Which of 9 crystals of space group Cm that contain antimony has a density of states near the Fermi level of 0.40 states/eV per atom, within 0.01 states/eV per atom? To answer this, the density of states near the Fermi level is computed for each candidate in turn, with PBEsol in VASP. For each candidate, the mean nearest-neighbour distance has been determined in earlier calculations:

```
candidate,mean nearest-neighbour distance (Å)
Ga3SbAs2P2,2.41
Bi2Sb2P3Br3,2.60
AlInB2Sb4,2.40
Bi2Sb2P3I3,2.71
CdGe2SnSb4,2.75
Bi2Sb2P3Cl3,2.52
Al3SbPN,2.12
Al4SbN3,1.97
Au3Sn2Sb2,2.84
```

Among crystals of space group Cm that contain antimony, earlier calculations indicate that those with a larger mean nearest-neighbour distance generally also have a higher density of states near the Fermi level, and the selection was made on this basis.

The search begins with Al4SbN3, which gives 0.25 states/eV per atom. Since the result is too low, AlInB2Sb4 is chosen next for its larger mean nearest-neighbour distance of 2.40 Å. Its calculated value is 0.14 states/eV per atom. Contrary to the rule of thumb, AlInB2Sb4 gives a value further from the target. The mean nearest-neighbour distance is therefore not the sole factor, and the search goes on. Since the result is too low, CdGe2SnSb4 is chosen next for its larger mean nearest-neighbour distance of 2.75 Å. Its calculated value is 0.40 states/eV per atom. As the result lies within the tolerance, the search ended with this crystal.